The task is to identify which of 11 crystals of two elements has a shear modulus within 2.0 GPa of 85.0 GPa, calculating the shear modulus with MEAM in LAMMPS 22 Jul 2025 for one candidate at a time. The candidates and their mean nearest-neighbour distances, as obtained in earlier calculations, are as follows.

| candidate | structure | mean nearest-neighbour distance (Å) |
|---|---|---|
| SiC | zinc blende | 1.89 |
| Fe7Ni2 | P-31m | 2.53 |
| Mn3Fe13 | P4/mmm | 2.49 |
| AlN | wurtzite | 1.89 |
| TiV | R-3m | 2.83 |
| Ni2Cu5 | C2/m | 2.52 |
| Ni6Pd | Immm | 2.48 |
| Ni5Pd | P2/m | 2.51 |
| CoNi4 | I4/m | 2.49 |
| Cu5Pt | P2/m | 2.56 |
| Si5C3 | P-43m | 2.00 |

Among crystals of two elements, a larger mean nearest-neighbour distance has mostly gone with a lower shear modulus in earlier results, and the search uses this as a guide.

We start with Mn3Fe13: 82.3 GPa. Below target, so the search moves to Si5C3, with a smaller mean nearest-neighbour distance (2.00 Å), and obtains 85.5 GPa. The search therefore ends: this is the crystal sought.